To see at which biaxial strain in the (0001) plane SnC (P6_3mc) attains a density of 6.205 g/cm³, within 0.020 g/cm³, we run a sequence of calculations with PBE in ABINIT 10.8.3. The calculations are limited to a fixed set of settings, namely 0, +1.2, +2.4 and +3.6 %, and no values in between are available.

The first run, at 0 %, gives 6.598 g/cm³.
The value so far is too high. Since stretching a crystal usually lowers its density, the next setting should lie on the side this indicates, and so we take +1.2 %, which gives 6.466 g/cm³.
A straight line through the last two runs reaches the target at about +3.6 %. The nearest available setting is +3.6 %, and it gives 6.213 g/cm³.
That lies within the tolerance of the target, so the search ends here.